At which pressure does the change in volume per atom of Cs2LiLaCl6 (Fm-3m) equal -8.1 %, within 0.5 %? Calculations with PBE in Quantum ESPRESSO 7.5 settle it. Only 1, 2, 3 and 4 GPa can be used. Other settings are not available for runs.

The search starts at 4 GPa. The result is -13.7 %.

Run one sat at the edge of the available settings. It came out too low. The remaining candidates all lie on one side. Next is 2 GPa. Its value is -8.3 %.

The result meets the target of -8.1 % within the tolerance. The search stops after two runs.